Finding the number of layers at which AuHO2 (Pmn2_1) has the desired minimum direct gap

This search concerns AuHO2 (Pmn2_1): which number of layers brings its minimum direct gap to 3.08 eV, within 0.02 eV? Each run is a calculation with HSE06@PBE in GPAW 26.7.0. Before these calculations, the structures were relaxed with rVV10, which is not the method used here. Runs can be carried out at the following settings only: 1, 2, 3 and 5 layers.

The initial run at 5 layers gives a value of 2.97 eV. Since the first run was made at an extreme setting and returned a value that was too low, the search can continue in one direction only. The next run used 3 layers and gave 3.08 eV. The result lies within the tolerance of the target value, so the search is complete after two runs.